To find a crystal with a density of 4.704 g/cm³ (within 0.300 g/cm³) among 13 crystals that contain oxygen, I ran PET-OMAD-S calculations in UPET 0.3.1, one candidate after another.

The mean atomic mass of every candidate is already known and is listed below.

| candidate | structure | mean atomic mass (u) |
|---|---|---|
| WGeO4 | I4_1md | 53 |
| AgNbO3 | Cmcm | 50 |
| HfTi3O8 | I-42m | 38 |
| CsW2O6 | Fd-3m | 66 |
| SrZrO3 | Cmcm | 45 |
| Ag2O | CdI2 type | 77 |
| MgO | zinc blende | 20 |
| Mg2Pd3O8 | P6_3mc | 38 |
| HfPbO3 | cubic perovskite | 87 |
| CO2 | I-42d | 15 |
| Au2IO3 | R-3m | 95 |
| IrO2 | rutile | 75 |
| ZrTi3O8 | C2/m | 30 |

Within crystals that contain oxygen, earlier results point to a higher density for those with a higher mean atomic mass in most cases, so I used that as a guide.

HfTi3O8 was calculated first and gave a density of 6.220 g/cm³.

Too high, so I moved to a crystal with a lower mean atomic mass, namely MgO (20 u), which gave 2.786 g/cm³.

A straight line through the last two results puts the target at a mean atomic mass of about 30 u. Of those left, ZrTi3O8 comes nearest with 30 u, and it gave 4.612 g/cm³.

This crystal fits the target, so no further candidates needed checking.